The task here is to find, among 9 crystals of space group R3m, a crystal whose mean nearest-neighbour distance is 1.77 Å within 0.01 Å. Each candidate is calculated in turn with PBEsol+D3 in SIESTA 5.4.2. For every candidate we already know the mean atomic mass, as given in the following table.

```
candidate,mean atomic mass (u)
Al2Ga3As5,63.77
Al2SeS,41.25
Al4Se3S,47.11
ZnCdTe2,108.25
AgBiPCl,95.82
ZnSiN2,30.37
BiSbTe3,142.71
MgCdSe2,73.66
GaInSb2,107.02
```

To guide the choice, we rely on earlier results for crystals of space group R3m: in these, a higher mean atomic mass is mostly found together with a larger mean nearest-neighbour distance.

Starting with Al2Ga3As5, we obtain a mean nearest-neighbour distance of 2.46 Å. This is too high, so the next candidate should have a lower mean atomic mass. We take ZnSiN2, with a mean atomic mass of 30.37 u, and obtain 1.78 Å. This value lies within the tolerance of the target, so this crystal is the one we were looking for.